Target: a density of 7.171 g/cm³, within 0.500 g/cm³. Candidates: 12 crystals of two elements. Each is calculated with PET-OMAD-S in UPET, one at a time. For each candidate, the mean atomic mass is known in advance. The values are:

```
candidate,structure,mean atomic mass (u)
Si5C3,P-43m,22
Ge5Sn,Imm2,80
HfN,wurtzite,96
BaGa5,P6/mmm,81
LiMg3,Fm-3m,20
BaSi2,P4_332,64
SnTe2,CdI2 type,125
NbW3,P4/mmm,161
Hf3Pt4,I4/mmm,188
In2Se3,Pnma,93
HgSe,rock salt,140
PdBi2,C2/m,175
```

In earlier results for crystals of two elements, mean atomic mass and density mostly rise together. We pick candidates with this in mind.

First candidate: In2Se3. Result: 5.482 g/cm³.

Too low. Next is SnTe2, whose mean atomic mass is higher at 125 u. The result is 6.929 g/cm³.

This crystal is the one that was looked for.